Among 11 crystals of space group F-43m that contain sulfur, we are looking for one whose longitudinal speed of sound is 6.02 km/s, to within 0.09 km/s. Each candidate is calculated in turn with PET-OMat-S in UPET.

For each candidate, the volume per atom is already known from earlier calculations. The values are collected in the following table.

| candidate | volume per atom (Å³) |
|---|---|
| FeMo4S8 | 18.0 |
| Ta4FeS8 | 19.4 |
| AlW4S8 | 18.0 |
| Nb4FeS8 | 19.6 |
| Cr4GeS8 | 16.3 |
| ReTeS | 21.8 |
| Ni4GeS8 | 17.5 |
| Mn4GeS8 | 16.4 |
| MoTeS | 22.7 |
| WSBr | 21.5 |
| GaCo4AuS8 | 16.3 |

Earlier results for crystals of space group F-43m that contain sulfur show that those with a larger volume per atom mostly have a lower longitudinal speed of sound. We use this to guide the choice among the candidates.

We begin with Nb4FeS8, which gives 4.74 km/s. That is too low, so next we take a crystal with a smaller volume per atom: Cr4GeS8, whose volume per atom is 16.3 Å³. It gives 6.05 km/s. This crystal matches the target of 6.02 km/s, so the search ends after two runs.